This search runs through 11 crystals of space group R3 to find an elastic constant C44 of 81.30 GPa, allowing 7.00 GPa. Calculations with PBEsol in the unnamed code are done for one crystal at a time. For each candidate, the volume per atom is already available from previous calculations.

```
candidate      volume per atom (Å³)
ZnIn2SnO6                     12.05
LuAlIn2O6                     11.67
Mg6Se5S                       25.51
ScAlGaInO6                    10.56
Lu4ScAl2GaO12                 11.43
GeSb2O6                       13.48
Hg6Se5S                       28.24
TaWMoP3                       14.60
Zn6Se5S                       21.81
Cd6Se5S                       27.52
WMoN2                          9.86
```

The choice is guided by earlier results for crystals of space group R3. In these, a larger volume per atom mostly accompanies a lower elastic constant C44.

1. The first candidate is LuAlIn2O6. Its elastic constant C44 comes out as 71.69 GPa.
2. The result falls short of the target. The next candidate should have a smaller volume per atom, and ScAlGaInO6, at 10.56 Å³, is chosen. It yields 87.23 GPa.

The search is complete. This crystal is the one that was looked for.